The task is to find, among 12 crystals that contain chromium, a crystal whose maximum atomic spin moment is 3.07 μB, with a tolerance of 0.10 μB. Each candidate is calculated in turn using LDA in CP2K.

The table below lists the volume per atom of each candidate, taken from earlier calculations.

| candidate | structure | volume per atom (Å³) |
|---|---|---|
| Cr2PIBr2 | Pmm2 | 23.16 |
| Cr4S3Br4O | Pmm2 | 19.99 |
| Cr3TlB4 | Pmmm | 9.45 |
| CrGeTe3 | R-3 | 26.61 |
| CrAlF5 | Immm | 11.39 |
| MnCrB8 | C2/m | 7.06 |
| Cr3GaP | Pm-3m | 14.72 |
| CrAsO4 | Cmcm | 10.64 |
| CrN | rock salt | 8.09 |
| CrCuIN | R3m | 16.73 |
| TiCrO3 | R3c | 9.40 |
| CrPSe3 | C2/m | 20.67 |

Within crystals that contain chromium, earlier calculations suggest that a larger volume per atom usually comes with a larger maximum atomic spin moment. That tendency guides which candidate is tried next.

Starting with Cr2PIBr2, we obtain a maximum atomic spin moment of 3.53 μB.

Since the value exceeds the target, the next candidate should have a smaller volume per atom. This is CrPSe3, at 20.67 Å³, which yields 3.04 μB.

The result fits the target, so this is the crystal in question. In all, two runs were made.